# Finding the biaxial strain in its plane that gives Sc2TeSe2 (single layer) a target maximum zone-centre phonon frequency without LO shift

We determine the biaxial strain in its plane at which Sc2TeSe2 (single layer) has a maximum zone-centre phonon frequency without LO shift of 268 cm⁻¹. The tolerance is 1 cm⁻¹. Calculations use PBEsol as implemented in GPAW. Calculations are available only at 0, +1.2, +2.4 and +3.6 %.

The first run, at +3.6 %, gives 251 cm⁻¹. The first run used a setting at one end of the range and gave a value that is too low. Only settings on one side remain. The next run therefore uses +2.4 %, which gives 260 cm⁻¹. We draw a straight line through the last two results. It reaches the target at about +1.3 %. At +1.2 %, the nearest option, we obtain 268 cm⁻¹. With this result inside the tolerance, the search stops.